## Adjusting the lattice parameter a of Li2NbBiO6 (R-3) by pressure

For Li2NbBiO6 (R-3), the task is to locate the pressure that gives a lattice parameter a of 5.16 Å, with a tolerance of 0.01 Å. The runs are done with PET-OMat-S in UPET. We cannot choose the setting freely, because runs are possible only at 0, 2, 4, 6 and 8 GPa.

At 4 GPa, the starting point, the result is 5.23 Å.

As pressure usually shortens the lattice parameters, and the present value is too high, the search moves towards 8 GPa. With this setting we obtain 5.17 Å.

This result is close enough to the target of 5.16 Å, and the search stops after two runs.